Which of 11 crystals of space group P6_3mc has a minimum optical phonon frequency of 19 cm⁻¹, within 1 cm⁻¹? We calculate the minimum optical phonon frequency for one candidate at a time with PET-OMat-S+D3(BJ) in UPET. Each candidate's mean nearest-neighbour distance has been calculated before, and the values are gathered here.

```
candidate  mean nearest-neighbour distance (Å)
NaFeN                                    2.050
VInC2                                    1.949
WSeS                                     2.452
TaInC2                                   2.056
Al3As2P                                  2.407
In3As2P                                  2.600
ZnPbTe2                                  2.757
SiSnC2                                   1.950
GaInTe2                                  2.700
NbInC2                                   2.061
MgZnSe2                                  2.479
```

Among crystals of space group P6_3mc, earlier results indicate that the mean nearest-neighbour distance and the minimum optical phonon frequency tend to move in opposite directions. This is used to guide the choice.

1. Our first calculation, for Al3As2P, yields 45 cm⁻¹.
2. Too high, so a larger mean nearest-neighbour distance is called for. The next choice is ZnPbTe2, at 2.757 Å, and it yields 14 cm⁻¹.
3. A linear estimate through the two most recent results gives a mean nearest-neighbour distance of about 2.701 Å. Of the candidates still available, GaInTe2 lies nearest at 2.700 Å, and its result is 19 cm⁻¹.

This crystal fits the target of 19 cm⁻¹, which ends the search.